This section determines, by calculation with PBEsol in Quantum ESPRESSO 7.5, the strain along [100] under uniaxial stress that gives Mg2SeS (P-4m2) a mean nearest-neighbour distance of 2.483 Å to within 0.001 Å. At settings other than -3, -2, -1 and 0 %, no runs could be done.

Starting at 0 %, one obtains 2.487 Å. It is known that stretching a crystal usually moves its atoms apart. With the current value too high, the search therefore moves to −2 %, where the result is 2.480 Å. A straight line through the last two runs reaches the target at about −1.1 %. The nearest available setting is −1 %, which gives 2.483 Å. This lies within the tolerance, and the search ends after three runs.